For Sr2HfRuO6 (C2/m), I searched for the biaxial strain in the (001) plane that gives a volume per atom of 12.65 Å³ within 0.03 Å³, using PBEsol in Quantum ESPRESSO. Only 0, +1.5, +3 and +4.5 % can be run, and nothing in between.

At +3 % the result is 13.08 Å³.
The last value is too high, and stretching a crystal usually gives it more volume. The next setting is therefore +1.5 %, with a result of 12.87 Å³.
A straight-line estimate through the last two runs gives about -0.1 %. Running the nearest setting, 0 %, yields 12.67 Å³.
The target was 12.65 Å³, and this result is within the tolerance, which ends the search.